Which of 12 crystals with the rock-salt structure reaches a lattice parameter a of 5.1394 Å, within 0.0600 Å? Candidates are calculated one after another with GFN1-xTB in tblite.

The table gives the known mean atomic mass of every candidate.

```
candidate	mean atomic mass (u)
AgBr	93.9
AlP	29.0
BN	12.4
CoSi	43.5
GeC	42.3
PtSe	137.0
InP	72.9
BeSe	44.0
VN	32.5
TiN	30.9
AgCl	71.7
CuCl	49.5
```

Earlier results for crystals with the rock-salt structure mostly pair a higher mean atomic mass with a larger lattice parameter a. The next candidate is chosen on that basis.

1. GeC is calculated first and gives 4.3986 Å.
2. InP follows, chosen for its higher mean atomic mass of 72.9 u. Result: 5.4354 Å.
3. A straight-line estimate gives a mean atomic mass of about 64.2 u. Of the remaining candidates, AgCl at 71.7 u is nearest. Result: 5.5800 Å.
4. AgCl shifted the value the wrong way. Mean atomic mass does not account for everything here. To bring the value down, CuCl (mean atomic mass 49.5 u, so lower) is tried: 5.1163 Å.

This is close enough to 5.1394 Å. The crystal sought has been found after four runs.